**Mean nearest-neighbour distance of ZrCo2Si2 (I4/mmm) as a function of shear strain between [100] and [001]**

Which shear strain between [100] and [001] brings the mean nearest-neighbour distance of ZrCo2Si2 (I4/mmm) to 2.3502 Å? We accept results within 0.0006 Å. Each run is done with VASP at the PBEsol level. Only the settings 0, +0.75, +1.5 and +2.25 % are available for runs.

We start at +0.75 %. The result is 2.3462 Å. The result lies below the target. A second run at +2.25 % should show the direction. It gives 2.3379 Å. A linear estimate from the last two points puts the target near +0.03 %. We run 0 %, the closest setting. It gives 2.3503 Å. The result falls within the tolerance. The search is done, with three runs in total.